My aim is a crystal among 15 crystals that contain gallium with a band gap of 0.636 eV, give or take 0.100 eV. I run RPBE+D3 calculations in GPAW for one candidate after another. I did not relax the structures in this step. They come from an earlier relaxation with PBE.

The candidates are listed below with their known values of mean atomic mass.

| candidate | structure | mean atomic mass (u) |
|---|---|---|
| Al5GaN6 | P31m | 24 |
| GaSb | I-4m2 | 96 |
| GaInN2 | R3m | 53 |
| Ga3InSb4 | Pmm2 | 101 |
| AlGa3S6 | Cm | 43 |
| Al2GaInO6 | R3 | 33 |
| AlGa2AsN2 | I-4m2 | 45 |
| Al3Ga3Sb2As4 | Cm | 69 |
| Ga2InAsN2 | I-4m2 | 60 |
| AlGaO3 | R3c | 29 |
| Ga5Sb2As2P | Imm2 | 77 |
| LaGaO3 | cubic perovskite | 51 |
| Al2GaAs2P | Imm2 | 51 |
| Al2GaIn3Cu6O12 | P-31m | 43 |
| GaInAs2 | R3m | 84 |

I used a trend from earlier results for crystals that contain gallium. Those with a higher mean atomic mass mostly have a smaller band gap.

1. The first calculation, for Ga5Sb2As2P, gives 0.000 eV.
2. The value is below the target. I therefore chose Al3Ga3Sb2As4, with its lower mean atomic mass of 69 u, and got 0.581 eV.

This crystal meets the target of 0.636 eV, and I stopped the search here.